**Picking one of the films that contain zinc by its ionisation energy**

Which of these 12 films that contain zinc has an ionisation energy of 5.6 eV, within 0.1 eV? To answer that, the candidates were calculated one at a time with PBE0@PBE in GPAW. Before these calculations, the structures were relaxed with PBEsol, which is a different method from the one used for the values here. Earlier calculations give the band gap for every candidate, listed here:

| candidate | crystal structure | film | band gap (eV) |
|---|---|---|---|
| MgZnTe2(11-20) | R3m | 6.6 Å | 3.27 |
| Zn4SeS3(010) | Cm | 9.6 Å | 4.33 |
| ZnCl2(100) | Pna2_1 | 12.8 Å | 5.52 |
| ZnSb(010) | Pbca | 3.8 Å | 2.08 |
| ZnGeN2(100) | Pna2_1 | 13.6 Å | 3.14 |
| Zn3AsP5(001) | – | 14 Å, As at the surface | 2.75 |
| MgZn3O4(010) | Cm | 6.5 Å | 4.33 |
| Zn3Hg2SeS4(11-20) | – | 8 Å, Se at the surface | 3.08 |
| KLiZnS2(100) | I-4m2 | 3.9 Å | 4.42 |
| MgZn2SeS2(11-20) | P3m1 | 3.9 Å | 4.62 |
| ZnS(110) | zinc blende | 9.5 Å | 4.35 |
| ZnSnP2(110) | I-42d | 8.0 Å | 1.99 |

A helpful pattern from earlier work on films that contain zinc is that those with a larger band gap mostly have a higher ionisation energy. We can use that to decide which candidate to try.

The first candidate is ZnCl2(100), and its ionisation energy comes out at 8.6 eV. Too high, so the next choice is a crystal whose band gap is smaller. That is ZnSb(010), at 2.08 eV, and it comes out at 5.3 eV. The last two results, joined by a straight line, reach the target at a band gap near 2.39 eV. Zn3AsP5(001) is the nearest remaining candidate, at 2.75 eV, and comes out at 5.6 eV. This crystal is the answer, since its result is within the tolerance of the target.